We search 13 crystals of space group R3m for one with a maximum zone-centre phonon frequency without LO shift of 335.44 cm⁻¹, within 20.00 cm⁻¹. Each candidate is calculated in turn with HSE06 in the unnamed code.

The table below lists the volume per atom of each candidate, taken from earlier calculations.

| candidate | volume per atom (Å³) |
|---|---|
| ZnTlAsSe | 27.0 |
| MgSnAsP | 26.4 |
| CuGePS | 18.9 |
| ZnInAsSe | 26.1 |
| CdSnPb2Se4 | 27.2 |
| BaZn2Ni | 23.2 |
| V2GaC | 11.5 |
| SiC | 10.3 |
| BaNiCu2 | 21.1 |
| GeTe | 27.6 |
| CdSnAsP | 27.2 |
| BiSb | 33.7 |
| GaIn3Sb2P2 | 28.7 |

The choice is guided by a trend seen in earlier results for crystals of space group R3m: a larger volume per atom mostly means a lower maximum zone-centre phonon frequency without LO shift.

First we calculate SiC and obtain 978.85 cm⁻¹.

The result is above the target. Next is GaIn3Sb2P2, with a larger volume per atom of 28.7 Å³, which gives 346.10 cm⁻¹.

So this is the crystal that matches the target of 335.44 cm⁻¹, and the search ends.